Using PBEsol in Quantum ESPRESSO 7.5, we searched for the share of Zr replaced by Hf giving a mean nearest-neighbour distance of 2.0989 Å for Zr3Ti5N4 (Amm2), to within 0.0004 Å. Only the settings 0, 33.3, 66.7 and 100 % were accessible to the calculations.

The search began at 66.7 %, with a result of 2.1007 Å. As the value was too high and the direction unclear, we made a second run at 0 %. The result was 2.1077 Å. The last step went the wrong way, so the next run was at 100 %, on the other side. It gave 2.0990 Å. This met the target of 2.0989 Å within the tolerance after three runs in total.

The runs are listed below in the order in which they were done.

| share replaced (%) | mean nearest-neighbour distance (Å) |
|---|---|
| 66.7 | 2.1007 |
| 0 | 2.1077 |
| 100 | 2.0990 |